# Adjusting the biaxial strain in the (0001) plane to reach a wanted band gap in Li8GeO6 (R-3)

Exercise: find the biaxial strain in the (0001) plane for which the band gap of Li8GeO6 (R-3) equals 4.160 eV to within 0.010 eV. We use PBEsol, as implemented in Quantum ESPRESSO. The calculations are limited to the settings -0.8, 0, +0.8 and +1.6 %.

At +1.6 %, the calculation gives 4.077 eV. A first result below the target at the outermost setting leaves only one direction open. The search therefore turns to 0 % and finds 4.249 eV. From the last two points, a straight line predicts the target at roughly +0.83 %. We choose +0.8 %, which is closest. The result is 4.165 eV. This is within the tolerance. The search ends here.